The task is to find the pressure at which VMoSi3Ge (Amm2) has a density of 6.30 g/cm³, to within 0.01 g/cm³. I use r2SCAN in VASP 6.6.1 for the runs. Calculations can be run at 0, 1.5, 3 and 4.5 GPa, but not at values in between or beyond these.

My first run is at 0 GPa and gives 6.25 g/cm³. The value so far is too low. Since pressure raises the density, I moved to 3 GPa, which gave 6.35 g/cm³.

From the last two runs, a linear estimate gives roughly 1.5 GPa. I use 1.5 GPa, as close as the settings allow, and get 6.30 g/cm³. With that, the target is met and no further runs are needed.